We screen 8 crystals that contain zinc for a band gap of 1.24 eV, within 0.05 eV, calculating one candidate after another with PBE+D4 in CP2K. The crystal structures were relaxed beforehand with PBE. The candidates, with their known mean atomic mass:

| candidate | mean atomic mass (u) |
|---|---|
| MgZn3Cd2O6 (C2) | 45.10 |
| MgZn2CdO4 (Amm2) | 41.43 |
| ZnHgSe2 (P6_3mc) | 105.98 |
| MgZnO2 (P-4m2) | 30.42 |
| MgZnCd6Hg2Te10 (Pm) | 122.07 |
| ZnHgTeSe (R3m) | 118.14 |
| Zn2SeS (P6_3mc) | 60.45 |
| Zn3SeS2 (C222) | 56.54 |

Among crystals that contain zinc, a higher mean atomic mass has mostly gone with a smaller band gap in earlier results. The search uses this as a guide.

MgZnO2 comes first and gives 1.79 eV.

To lower the result, Zn2SeS is chosen for its higher mean atomic mass of 60.45 u. It gives 1.35 eV.

Since the value exceeds the target, ZnHgSe2 follows, with a higher mean atomic mass (105.98 u) and a result of 0.00 eV.

Search outcome: none found. The rule guiding the search, together with the values obtained so far, points to a mean atomic mass from 60.45 u to 105.98 u. None of the remaining candidates lies in this interval. The nearest value, 1.35 eV, was obtained for Zn2SeS.